The question addressed here is at which number of layers the density of states near the Fermi level of PtTeS (P6_3mc) reaches 0.572 states/eV per atom, within 0.030 states/eV per atom. It is answered by LDA calculations in GPAW with local orbitals. The calculations were performed on structures relaxed beforehand with PBE+D3(BJ). The available runs are restricted to 1, 2, 3 and 5 layers, and no intermediate settings can be computed.

The first run, at 2 layers, gives 0.742 states/eV per atom. As the result is too high and its dependence on the setting is not yet known, a second run follows at 5 layers, which yields 0.527 states/eV per atom. As the runs at 2 layers and 5 layers lie on either side of the target, the setting 3 layers between them is tried next and gives 0.590 states/eV per atom. The result is within the tolerance, so the search is complete after three runs.